Setting the lattice parameter a of Cu (fcc) through the share of Cu replaced by Al

At what share of Cu replaced by Al does the lattice parameter a of Cu (fcc) come to 3.92 Å, within 0.02 Å? The runs below, done with PBE in VASP, answer this. I should say that runs are possible at 0, 25, 75 and 100 % and at nothing in between.

The first run was at 100 %, with a result of 4.04 Å.

The first run was at one end of the available settings, and its result came out too high. That leaves only the settings on one side, so the next run used 25 %, which gives 3.69 Å.

Drawing a straight line through the last two results puts the target at roughly 74 %. The closest setting I could use was 75 %, and it gave 3.93 Å.

That meets the target within the tolerance, so there was no need to go further. In all, the search used three runs.